At which pressure does the mean nearest-neighbour distance of GeSnTeS (P4/mmm) come to 2.838 Å, within 0.010 Å? Calculations with vdW-DF-C09, run in SIESTA, are used to settle this. Calculations are limited to a fixed set of settings, namely 0, 2, 4 and 8 GPa.

At 8 GPa, the starting point, the result is 2.819 Å. The latest result is too low. The next setting is taken from the side indicated by the fact that pressure usually brings the atoms closer together, so the search proceeds to 2 GPa, where the value is 2.892 Å. The runs at 2 GPa and 8 GPa fall on either side of the target, so 4 GPa is tried between them, giving 2.867 Å. The search ends without a setting that satisfies the tolerance. Its best result comes from 8 GPa, at 2.819 Å. Since the target of 2.838 Å falls between the values for the adjacent settings 4 GPa and 8 GPa, a linear estimate between them puts the matching setting near 6.4 GPa.

Taken together, the runs described in this section are summarised below in the order in which they were made.

| pressure (GPa) | mean nearest-neighbour distance (Å) |
|---|---|
| 8 | 2.819 |
| 2 | 2.892 |
| 4 | 2.867 |